We look for the strain along [110] under uniaxial stress at which ZrO2 (P4_2/nmc) has a density of 6.30 g/cm³. A deviation of up to 0.01 g/cm³ is accepted. Each run is an LDA calculation with CP2K. The list of possible settings is fixed: 0, +1, +2 and +3 %. Runs at other settings are not possible.

At +2 %, the first calculation gives 6.26 g/cm³. The search stands at a value that is too low. It is known that stretching a crystal usually lowers its density. Following that, the next setting is +1 %. It gives 6.30 g/cm³. This value is close enough to the target of 6.30 g/cm³. The search took two runs.